It is to be determined at which share of As replaced by Sb an estimated Vickers hardness of 6.1 GPa ± 0.1 GPa is obtained for Al5As4P (Imm2). PBEsol calculations are run in VASP 6.6.1 for this. Runs can be performed at the following settings only: 0, 25, 50, 75 and 100 %.

First, 75 % is tried. This gives 5.0 GPa.

The result is too low, and the direction cannot be told from a single run. At 100 %, 4.7 GPa is then found.

Since the last step was in the wrong direction, the next run is made at 50 %, where 5.4 GPa is found.

The linear estimate from the last two runs is about 0 %. At 0 %, the closest setting available, 6.1 GPa is obtained.

This result is accepted, as it falls within the tolerance of the target. The search required four runs.